### Tuning the strain normal to the plane of Pb8Se5S3 (Pm) by biaxial strain in the (001) plane

Target: a strain normal to the plane of 0.281 % for Pb8Se5S3 (Pm), with a tolerance of 0.050 %. The setting to vary is the biaxial strain in the (001) plane, and the calculations use rev-vdW-DF2 in Quantum ESPRESSO 7.5. We can only run the calculations at -1.6, -0.8, +0.8 and +1.6 %.

The search opens with a run at +0.8 %, which gives -0.129 %. The current value is too low. From physics, a crystal that is stretched in a plane usually gets thinner across it. That points us to -0.8 %, and the run gives 0.137 %. A straight line through the last two runs reaches the target at about -1.67 %. The nearest available setting is -1.6 %, which gives 0.369 %. No setting meets the tolerance. The target 0.281 % falls between -1.6 % and -0.8 %, two neighbouring settings, and the closer of the two is -1.6 % at 0.369 %. Interpolating linearly between them gives about -1.30 %.